Which biaxial strain in the (001) plane brings the mean nearest-neighbour distance of Y2Sc5GaN8 (P4/mmm) to 2.204 Å? We accept anything within 0.002 Å. To find out, we run PBEsol in VASP 6.6.1. The catch is that runs exist for -2, -1, 0, +1 and +2 % and for nothing in between.

At 0 %, the first run gives 2.216 Å.

The value is above the target. We do not yet know the direction, so the next run is at +1 %. That gives 2.204 Å.

That is close enough to the target. The search took two runs.